Target density for PtSi (Pnma), varying the biaxial strain in the (001) plane

For PtSi (Pnma), the biaxial strain in the (001) plane is varied until the density is 12.349 g/cm³ within 0.020 g/cm³. Each run is a MACE-MPA-0 calculation in MACE 0.3.16. Runs are possible only at -1.2, 0, +1.2 and +2.4 %.

Run one is at 0 % and gives 12.209 g/cm³.

Next run: -1.2 %, chosen because the value is too low and stretching a crystal usually lowers its density. It gives 12.352 g/cm³. Done. At -1.2 % the result is 12.352 g/cm³, within range of 12.349 g/cm³, after two runs.